**A target maximum atomic spin moment among films that contain antimony**

Among 11 films that contain antimony, we seek one with a maximum atomic spin moment of 1.9 μB within 0.1 μB. The calculations use PBE as implemented in the unnamed plane-wave code, one candidate at a time.

For each candidate, the mean nearest-neighbour distance is known from previous calculations. These values are shown below.

| candidate | crystal structure | film | mean nearest-neighbour distance (Å) |
|---|---|---|---|
| FeSb2(001) | Pnnm | 5.0 Å | 2.45 |
| MnCrAlSb(001) | P2_1 | 9.9 Å | 2.59 |
| TiMnSbAs(11-20) | P3m1 | 3.7 Å | 2.54 |
| Mn4Al2PbSb(100) | – | 10 Å, Pb at the surface | 2.58 |
| Cr2Fe3Sb10(001) | – | 8 Å, Cr at the surface | 2.57 |
| CrSb2(010) | Pnnm | 10.3 Å | 2.74 |
| Fe3Ni2Sb10(001) | – | 8 Å, Ni at the surface | 2.49 |
| Mn4Al2BiSb(100) | – | 10 Å, Bi at the surface | 2.59 |
| Fe3Co2Sb10(001) | – | 8 Å, Co at the surface | 2.50 |
| Mn2AlSb(001) | P2_1 | 4.9 Å | 2.58 |
| Ba2TiMnSb4(100) | I-4m2 | 4.4 Å | 2.92 |

Previous results on films that contain antimony indicate that the maximum atomic spin moment is mostly larger where the mean nearest-neighbour distance is larger. The search relies on this trend.

We start with Mn4Al2BiSb(100), which gives 3.3 μB. This exceeds the target. The next candidate has a smaller mean nearest-neighbour distance. We choose FeSb2(001), with 2.45 Å, which yields 1.9 μB. This crystal is therefore the one sought, and the search ends.